## Maximum atomic spin moment across crystals that contain palladium: finding a match to the target

The aim is to find, among 13 crystals that contain palladium, a crystal whose maximum atomic spin moment is 3.278 μB to within 0.100 μB. Each candidate is calculated in turn with PBEsol using the unnamed plane-wave code. Here are the values of density of states near the Fermi level for the candidates, all from earlier calculations:

```
candidate           DOS within 0.2 eV of the Fermi level (states/eV per atom)
NiPd (C2/m)                                                             1.520
FeNi3Pd3Pt (P-4m2)                                                      1.066
Co3Ni4Pd (P2/m)                                                         1.064
Mn2Ni3Pd3 (P4mm)                                                        0.994
MnPdGe (P-62m)                                                          0.359
CoNi2Pd (C2/m)                                                          1.188
VPd3 (I4/mmm)                                                           0.833
CeHgPd (P-62m)                                                          2.623
LiMnPd2 (Heusler)                                                       0.295
Fe2Ni4PdPt (Pmmm)                                                       0.809
MnPd2Sb (Heusler)                                                       0.431
Ni6PdPt (P4/mmm)                                                        1.577
Ni5Pd3 (Pm)                                                             1.964
```

In earlier results for crystals that contain palladium, those with a higher density of states near the Fermi level have mostly had a smaller maximum atomic spin moment, and this guides the choice here.

The first candidate is Co3Ni4Pd, and its maximum atomic spin moment comes out at 1.762 μB.

As the result lies below the target, the search continues with MnPdGe, where the density of states near the Fermi level is lower at 0.359 states/eV per atom, and obtains 3.325 μB.

Since this meets the target value 3.278 μB, the search is finished.